Which of these 10 crystals that contain scandium has an effective electron mass of 0.9 mₑ, within 0.1 mₑ? We calculate the effective electron mass for one candidate at a time, using revTPSS in VASP 6.6.1. Here is the band gap for each candidate, as found in earlier calculations:

```
candidate  structure  band gap (eV)
Sc2CdS4       spinel           1.06
ScBN2           P3m1           2.02
ScAuO2      P6_3/mmc           1.89
YScB2S6          R-3           1.83
ScInN2          P3m1           1.26
KScZr2O6        Amm2           3.52
ScGaIn2N4         Cm           0.79
Sc3In2N5      I4/mmm           0.39
ScAlGa2O6         R3           3.67
Sc3BePS4       P-43m           1.44
```

Earlier results for crystals that contain scandium show that those with a larger band gap mostly have a larger effective electron mass. We use this to guide our choice.

Our first candidate, ScInN2, gives 0.2 mₑ.

The value is below the target. We move to a larger band gap and pick KScZr2O6, with 3.52 eV, which gives 1.5 mₑ.

The value is above the target. We move to a smaller band gap and pick ScBN2, with 2.02 eV, which gives 0.9 mₑ.

This crystal matches the target of 0.9 mₑ, so we are done after three runs.